Target substitution energy: candidates from point defects in crystals that contain nitrogen

Aim: find among 10 point defects in crystals that contain nitrogen one whose substitution energy is 2.92 eV, within 0.30 eV. Candidates are run one by one with PBEsol in the unnamed code.

Earlier calculations give the following values of change in volume per atom for the candidates.

<table>
<tr><th>candidate</th><th>crystal structure</th><th>defect</th><th>change in volume (%)</th></tr>
<tr><td>Ta6C2N</td><td>P312</td><td>Se-doped, cell of 27 atoms</td><td>4.2</td></tr>
<tr><td>TaN</td><td>WC type</td><td>V-doped, cell of 36 atoms</td><td>-1.0</td></tr>
<tr><td>AgBC4N4</td><td>P-43m</td><td>Se-doped, cell of 40 atoms</td><td>3.2</td></tr>
<tr><td>Hf3Ti3C2N4</td><td>Cm</td><td>Pb-doped, cell of 36 atoms</td><td>3.7</td></tr>
<tr><td>AlGa2In3N6</td><td>Cm</td><td>Si-doped, cell of 36 atoms</td><td>-0.6</td></tr>
<tr><td>CrMo3N4</td><td>P-6m2</td><td>Cu-doped, cell of 32 atoms</td><td>1.1</td></tr>
<tr><td>Ti2BrN</td><td>P-6m2</td><td>O-doped, −1% biaxial strain in the (0001) plane, cell of 36 atoms</td><td>0.1</td></tr>
<tr><td>BeSiN2</td><td>Pna2_1</td><td>Ge-doped, cell of 32 atoms</td><td>1.2</td></tr>
<tr><td>Si2N2O</td><td>Cmc2_1</td><td>H-doped, cell of 60 atoms</td><td>0.8</td></tr>
<tr><td>WN</td><td>WC type</td><td>Cl-doped, cell of 36 atoms</td><td>2.5</td></tr>
</table>

Earlier results for point defects in crystals that contain nitrogen show that those with a larger change in volume per atom mostly have a higher substitution energy, which guides the choice here.

1. Starting with Cl-doped WN: 5.21 eV.
2. Above target, hence a candidate with a smaller change in volume per atom: Cu-doped CrMo3N4, with 1.1 %, giving 2.77 eV.

This is the crystal we were looking for, so the search stops here.